**Finding the pressure that gives Rb2WCl6 (Fm-3m) a chosen density**

At which pressure does the density of Rb2WCl6 (Fm-3m) reach 3.924 g/cm³, within 0.020 g/cm³? Calculations with PBE in VASP answer this. Calculations are available only at 0, 0.5, 1, 1.5 and 2 GPa.

A first run at 0 GPa yields 3.552 g/cm³. So far the result is too low, and pressure raises the density. The search therefore continues with 0.5 GPa, giving 3.696 g/cm³. Through the last two results, a straight line meets the target at about 1.29 GPa, so the next run is at 1.5 GPa. It gives 3.920 g/cm³. That lies close enough to the target of 3.924 g/cm³, and the search stops here.